## A worked example: biaxial strain in the (010) plane and the density of ZnCdSeS (Pmm2)

For ZnCdSeS (Pmm2), we look for the biaxial strain in the (010) plane that gives a density of 4.73 g/cm³ (within 0.01 g/cm³). Calculations with SevenNet-l3i5 in SevenNet will tell us. Runs are possible at -1, 0, +1 and +2 %, and at no other setting.

The first run is at 0 %. It gives 4.83 g/cm³. Physics tells us that stretching a crystal usually lowers its density. The value is too high, so we step to +2 %. The result is 4.73 g/cm³. This is within the tolerance, and the search ends. In total we made two runs.